Searching films that contain nitrogen for a target ionisation energy

Which of 11 films that contain nitrogen has an ionisation energy of 5.433 eV, within 0.050 eV? The ionisation energy is calculated with PBEsol in VASP 6.6.1, one candidate at a time. Earlier calculations give the mean nearest-neighbour distance of each candidate, as listed below.

```
candidate        crystal structure                    film  mean nearest-neighbour distance (Å)
Sc2AlIn2N5(100)                  –  9 Å, Al at the surface                                2.021
ScGaInN3(11-20)               P3m1                   9.5 Å                                2.059
Zr2N2O(001)                      –   8 Å, O at the surface                                2.036
Si2GeN4(010)                P2_1/m                   6.0 Å                                1.692
MgSiN2(11-20)                 P3m1                   7.7 Å                                1.771
GaInAsN(11-20)                 R3m                   3.6 Å                                2.087
YN(001)                  rock salt                   4.9 Å                                2.247
Al2GaN3(010)                  Imm2                  14.1 Å                                1.873
ZnSiN2(11-20)                  R3m                   9.2 Å                                1.761
GaAl3N4(11-20)                P3m1                   6.3 Å                                1.833
Ga3AsN2(100)                  Imm2                   5.1 Å                                1.989
```

Among films that contain nitrogen, a larger mean nearest-neighbour distance mostly goes with a lower ionisation energy, according to earlier results. The choice of candidate follows this. The first candidate is YN(001), and its ionisation energy comes out as 2.953 eV. The result is too low. Next is ZnSiN2(11-20), whose mean nearest-neighbour distance is smaller at 1.761 Å, and it gives 5.454 eV. This crystal is the one that was looked for, so the search ends here.